At which pressure does the lattice parameter a of RbBr (rock salt) reach 6.766 Å, within 0.010 Å? Calculations with LAK in VASP 6.6.1 answer this. We can compute results at 0, 0.5, 1 and 2 GPa, and at no other setting.

A first run at 0 GPa gives 6.877 Å. The current result is too high. Because pressure usually shortens the lattice parameters, the search turned to 1 GPa, which gave 6.763 Å. This meets the target of 6.766 Å within the tolerance. The search ends after two runs. An interpolation between the runs gives about 0.974 GPa for exactly 6.766 Å.